This part of the data set records a search for the biaxial strain in the (0001) plane that brings the mean nearest-neighbour distance of Ge3Sn (P-3m1) to 2.5122 Å, to within 0.0010 Å, using calculations with PBEsol in the unnamed code. The settings available for runs are -1.6, -0.8, 0, +0.8 and +1.6 %, and each run uses exactly one of them.

At 0 %, the starting point, the calculation yields 2.5004 Å. The result up to here was too low. Given that stretching a crystal usually moves its atoms apart, the appropriate next setting was +0.8 %, and it gave 2.5057 Å.

From a straight line through the previous two points, the target should lie at about +1.78 %. The run at +1.6 %, the closest setting available, returns 2.5115 Å. That result lies close enough to the target of 2.5122 Å, and no further runs were needed.